I searched 11 crystals that contain cadmium for a minimum direct gap of 1.7 eV, allowing 0.1 eV. The calculations were made with r2SCAN in VASP, one candidate after another.

As a starting point, here are the volumes per atom of the candidates from earlier calculations.

```
candidate     structure  volume per atom (Å³)
CdSe3C             R-3c                 23.61
Rb2CdSe2O6         R-3m                 17.23
Zn2CdWO6           Imm2                 15.13
MgHfCdGeO6           R3                 11.02
SrCd2Sb2          P-3m1                 30.90
Cd4TeSe2S          P3m1                 29.52
CdAg2HgAs2S6         P1                 22.62
SrCd3O4           Pm-3m                 14.15
CdTiO3           Pmc2_1                 11.08
Al4CdAs4S           R3m                 23.26
Cd4Te2SeS            Cm                 31.02
```

Among crystals that contain cadmium, a larger volume per atom has mostly gone together with a smaller minimum direct gap in earlier results, and this guided the search.

Starting with SrCd2Sb2, I obtained a minimum direct gap of 0.4 eV. To bring the value up, the next crystal needed a smaller volume per atom. I took CdSe3C, with 23.61 Å³, and the result was 1.0 eV. From a linear estimate through the last two results, a volume per atom of about 15.11 Å³ would be needed. The nearest candidate left was Zn2CdWO6, at 15.13 Å³, giving 1.8 eV. This is the crystal I was looking for, so the search ends here.